I am looking for the thickness of a film with (11-20) faces at which the minimum direct gap of BN (wurtzite) comes to 4.15 eV (within 0.02 eV), using PBEsol in Quantum ESPRESSO 7.5. I have set up calculations at 5.1, 6.4, 7.6 and 8.9 Å only. Settings between these values are not possible.

At 8.9 Å I get 4.20 eV. Since the first value, taken at one end of the available settings, was too high, the remaining candidates all lie on a single side. Next comes 7.6 Å, and it gives 4.15 eV. This result lies within the tolerance, and I ended the search at this point.